## Which of the crystals of space group P-1 reaches the wanted density

Among 12 crystals of space group P-1, the one with a density of 12.16 g/cm³, within 0.40 g/cm³, was sought by calculating one candidate after another with PBE in the unnamed code. The mean atomic mass, already known for each candidate, is listed in the following table.

```
candidate  mean atomic mass (u)
Ba                        137.3
CuAg4Au7                  156.2
MgO                        20.2
C2N                        12.7
AlCu                       45.3
Hg                        200.6
AlH5                        5.3
AuBi5                     207.0
Ta2F                      127.0
WCl4F2                     51.9
B6N                        11.3
Se                         79.0
```

For crystals of space group P-1, previous results indicate that the density is mostly higher when the mean atomic mass is higher, and the search made use of this.

The first calculation, for CuAg4Au7, gives a density of 14.78 g/cm³.

To bring the value down, the search moves to a lower mean atomic mass and takes Ta2F (127.0 u), which gives 12.28 g/cm³.

This is the crystal that was sought, and the search ends here.